Matching a desired density within a set of crystals that contain niobium

The task is to pick, from 10 crystals that contain niobium, a crystal with a density of 5.6 g/cm³ within 0.2 g/cm³. We calculate the density with revTPSS in VASP 6.6.1, one candidate at a time.

Below we list the mean atomic mass of all candidates, which is already known.

| candidate | mean atomic mass (u) |
|---|---|
| TiTaNbAl9 (Fmm2) | 47.05 |
| K2NbBiO6 (Fm-3m) | 47.61 |
| NbN (rock salt) | 53.46 |
| TaNbC2 (P4/mmm) | 74.47 |
| TaNbN2 (P4/mmm) | 75.47 |
| Nb2Fe2SbAs (P-4m2) | 82.36 |
| BaNbO3 (cubic perovskite) | 55.65 |
| ZrNbC2 (P4/mmm) | 52.04 |
| NbAlPb2O6 (Fm-3m) | 63.03 |
| Nb4Co4SiGe3 (P-43m) | 71.11 |

In earlier results for crystals that contain niobium, the mean atomic mass and the density mostly rise together, those with a higher mean atomic mass having a higher density. We follow this trend in choosing.

The first candidate is ZrNbC2, and its density comes out as 7.2 g/cm³.

The value lies above the target, so the next candidate should have a lower mean atomic mass. We choose TiTaNbAl9 (47.05 u) and obtain 5.0 g/cm³.

Joining the two most recent results by a straight line, the target should lie at a mean atomic mass of roughly 48.41 u. We therefore try K2NbBiO6 (47.61 u) and obtain 5.6 g/cm³.

It matches the target of 5.6 g/cm³, and the search stops with this crystal.